The aim is to find the biaxial strain in the (0001) plane at which AlAgO2 (P6_3/mmc) has a mean nearest-neighbour distance of 1.996 Å within 0.002 Å, using WC calculations in SIESTA. Runs are available only at 0, +1.5, +3 and +4.5 %.

The search starts at +1.5 %, where the value is 1.983 Å. Because stretching a crystal usually moves its atoms apart, a value that is too low calls for a move toward +4.5 %. That run gives 2.007 Å. From the last two runs, a straight line places the target at roughly +3.1 %, so the nearest available setting, +3 %, is run next and gives 1.995 Å. The value falls inside the tolerance, and the search ends here.